**The search for a specified defect formation energy among point defects in crystals that contain oxygen**

We look among 9 point defects in crystals that contain oxygen for one with a defect formation energy of 4.777 eV, within 0.400 eV. The candidates are calculated one after the other with LDA, using the unnamed plane-wave code.

Previous calculations provide the outward shift of the neighbours of each candidate, and the table below gathers them together.

| candidate | crystal structure | defect | mean outward shift of neighbours (Å) |
|---|---|---|---|
| Sr2HfSnO6 | C2/m | Sr vacancy, cell of 29 atoms | 0.27 |
| KCoO2 | P4/nmm | K vacancy, cell of 31 atoms | 0.07 |
| CeO2 | I4_1/amd | Ce vacancy, cell of 29 atoms | 0.25 |
| SiO2 | P4_2/mnm | Si vacancy, cell of 23 atoms | 0.10 |
| MgSiO3 | R-3 | O vacancy, cell of 39 atoms | -0.06 |
| YInCdO4 | R3m | In vacancy, cell of 27 atoms | 0.34 |
| MnMoO4 | P2/c | Mo vacancy, cell of 23 atoms | 0.08 |
| BaTiO3 | Amm2 | Ti vacancy, +2.4% biaxial strain in the (001) plane, cell of 29 atoms | 0.20 |
| CrPdO2 | C2/m | O vacancy, cell of 31 atoms | -0.19 |

Among point defects in crystals that contain oxygen, a larger outward shift of the neighbours has mostly gone together with a higher defect formation energy in earlier results, and this is used to choose among the candidates.

For the first candidate, the O vacancy in MgSiO3, the defect formation energy comes out at 7.138 eV.

The result is above the target. We therefore move to a smaller outward shift of the neighbours and take the O vacancy in CrPdO2 (-0.19 Å), which gives 4.491 eV.

Since this agrees with 4.777 eV, the crystal sought has been found, after two runs.